Picking a crystal with a set electron affinity from films with (110) faces

Among 13 films with (110) faces, which one reaches an electron affinity of 4.338 eV, within 0.200 eV? Candidates are calculated one by one with r2SCAN in VASP. For the structures themselves, a prior relaxation with PBE was used. The table below lists the band gap of each candidate, as known from earlier calculations.

```json
[
  {"candidate": "Cd5Te3Se2(110)", "crystal structure": "–", "film": "12 Å, Se at the surface", "band gap (eV)": 1.369},
  {"candidate": "Mg5Zn2O7(110)", "crystal structure": "–", "film": "10 Å, Zn at the surface", "band gap (eV)": 1.588},
  {"candidate": "HgSe(110)", "crystal structure": "zinc blende", "film": "19.9 Å", "band gap (eV)": 0.156},
  {"candidate": "Mg4SnPb(110)", "crystal structure": "–", "film": "10 Å, Sn at the surface", "band gap (eV)": 0.326},
  {"candidate": "Rb2BrCl(110)", "crystal structure": "P4/mmm", "film": "14.5 Å", "band gap (eV)": 4.656},
  {"candidate": "Na2HgO2(110)", "crystal structure": "I4/mmm", "film": "9.8 Å", "band gap (eV)": 2.234},
  {"candidate": "InSb(110)", "crystal structure": "zinc blende", "film": "11.7 Å", "band gap (eV)": 0.774},
  {"candidate": "SnO2(110)", "crystal structure": "I-42d", "film": "6.2 Å", "band gap (eV)": 2.087},
  {"candidate": "Ge2N2O(110)", "crystal structure": "–", "film": "9 Å, N at the surface", "band gap (eV)": 2.084},
  {"candidate": "Ta2O5(110)", "crystal structure": "Cmmm", "film": "14.9 Å", "band gap (eV)": 2.715},
  {"candidate": "CsK2I3(110)", "crystal structure": "–", "film": "10 Å, K at the surface", "band gap (eV)": 3.563},
  {"candidate": "CsRbClF(110)", "crystal structure": "P4mm", "film": "6.3 Å", "band gap (eV)": 5.411},
  {"candidate": "PbTe(110)", "crystal structure": "rock salt", "film": "4.6 Å", "band gap (eV)": 1.402}
]
```

For films with (110) faces, earlier results suggest that a larger band gap usually comes with a smaller electron affinity, so the choice follows that trend. Starting with HgSe(110), the result is 5.352 eV. Since the result is above the target, I picked Cd5Te3Se2(110), with a larger band gap of 1.369 eV, and got 4.308 eV. This crystal matches 4.338 eV within tolerance, which ends the search.